The task is to find the strain along [010] under uniaxial stress at which NaLaTi2O6 (P4/mmm) has a volume per atom of 12.183 Å³. A result within 0.020 Å³ counts. We use SevenNet-0 in SevenNet 0.13.0. The available settings are -2.4, -1.2, 0, +1.2 and +2.4 %. No values in between can be computed here.

We begin with a run at 0 %. It returns 11.969 Å³. Physics tells us that stretching a crystal usually gives it more volume. The value is too low, so we step to +1.2 %. The result is 12.100 Å³. Draw a straight line through the last two runs. It reaches the target at about +2.0 %. The nearest available setting is +2.4 %. It gives 12.188 Å³. That meets the tolerance. No further runs are needed.